Using PET-OMAD-S in UPET, we calculate the transverse speed of sound of 13 crystals of space group P-3m1 one at a time until one reaches 1.30 km/s, within 0.07 km/s.

For each candidate, the table below lists the volume per atom obtained in earlier calculations.

```
candidate  volume per atom (Å³)
Cs2RbI3                   44.22
Ti3RuOs2                  14.27
Ga3Pt2                    16.27
BaMg2Sb2                  31.59
SrHg2As2                  25.32
Y3MgTl2                   25.96
Ca3Tl2Cd                  27.44
Sc2GaN3                   10.56
KInBr2                    34.96
Y3Mg2In                   26.03
CsLi3S2                   31.20
CaMg2Sb2                  27.69
SrMg2Sb2                  29.52
```

For crystals of space group P-3m1, earlier results indicate that the transverse speed of sound is mostly lower where the volume per atom is larger. This relation helps in choosing which candidate to try.

We begin with CaMg2Sb2, for which the calculation gives 2.58 km/s. This is too high, so a crystal with a larger volume per atom is chosen next: KInBr2, with a volume per atom of 34.96 Å³. It gives 1.23 km/s. Since this result falls within the tolerance, this is the crystal that was sought, found after two runs.